Finding the pressure at which TaNb4N5 (R-3m) reaches a chosen density

In this exercise we ask at which pressure the density of TaNb4N5 (R-3m) reaches 9.492 g/cm³, within 0.030 g/cm³. We answer the question with SevenNet-0 calculations in SevenNet. For this task, the runs have been set up at 0, 4, 8, 12 and 16 GPa and at no other settings.

A first run at 0 GPa gives a value of 9.271 g/cm³. Our current result is too low, and we know that pressure raises the density. This tells us which side of the range to search, and the next run, with 8 GPa, gives 9.634 g/cm³. If we draw a straight line through the two most recent results, it meets the target near 4.9 GPa. We therefore run at 4 GPa, the closest setting we can use, and get 9.483 g/cm³. Since the value now falls within the tolerance, no further runs are needed, and the search finishes after three runs.

Here are all the runs from this section, listed in the order they were carried out.

```
pressure (GPa)  density (g/cm³)
0                         9.271
8                         9.634
4                         9.483
```